The aim here is to find the pressure at which NiO (rock salt) has a width of the top valence band of 3.50 eV, within 0.04 eV. The width of the top valence band was calculated with r2SCAN in the unnamed code. Runs could be performed only at -2, -1, 0, 0.9, 2.1, 4.5, 9, 15, 22.5 and 30 GPa.

The first run, at 0 GPa, gives 2.79 eV.

This is too low, and a single run does not show in which direction to move, so a second run was made at -1 GPa. It gives 2.76 eV.

A straight line through the last two runs reaches the target at about 23.67 GPa. The nearest available setting is 22.5 GPa, which gives 3.34 eV.

The linear estimate based on the last two runs is about 28.98 GPa. At 30 GPa, the nearest setting available, the result is 3.50 eV.

The result falls within the tolerance, which completes the search after four runs.